### Finding the strain along [110] under uniaxial stress that gives LaOF (P4/nmm) a target band gap

At which strain along [110] under uniaxial stress does the band gap of LaOF (P4/nmm) reach 7.42 eV, within 0.03 eV? This is answered here by calculations with G0W0@PBE in VASP 6.6.1. The crystal structures had been relaxed with PBEsol before these calculations. For reference, the available settings are -3.6, -2.4, -1.2 and 0 %, and no others.

At 0 %, the first calculation yields 7.93 eV. A value above the target at the outermost setting leaves settings on one side only. The next, -1.2 %, yields 7.77 eV.

A linear estimate based on the two most recent runs points to about -3.8 %. Running at the nearest setting, -3.6 %, gives 7.40 eV. The result meets the target within the tolerance, which ends the search after three runs.